At what strain along a shortest lattice vector under uniaxial stress does the electron affinity of HfS2 (single layer) reach 5.03 eV, within 0.01 eV? Calculations with HSEsol in VASP answer this. All crystal structures had been relaxed with PBE before these calculations. Calculations can be done for -2, -1, 0, +1 and +2 % and for no other setting.

Start at 0 %. This gives 4.96 eV.
That is too low. One run does not show which way to go, so we try −2 %. This gives 5.03 eV.
This meets the target, 5.03 eV, within the tolerance. The search took two runs.